For Sr2H2BrCl (P4mm), the pressure is varied until the maximum zone-centre phonon frequency without LO shift comes to 1148 cm⁻¹ within 10 cm⁻¹. Runs use SIESTA with PBEsol. Runs are possible only at 0, 4, 8, 12 and 16 GPa.

At 0 GPa, the first calculation gives 940 cm⁻¹. The first run was made at an end of the range, and its value falls short of the target. This leaves settings on one side only, and 4 GPa, run next, gives 1009 cm⁻¹. Drawing a straight line through the last two runs puts the target at about 12.1 GPa. The run at 12 GPa, nearest to it, gives 1107 cm⁻¹. A straight line through the last two runs reaches the target at about 15.3 GPa. The nearest available setting, 16 GPa, gives 1153 cm⁻¹. The tolerance is met, which completes the search after four runs.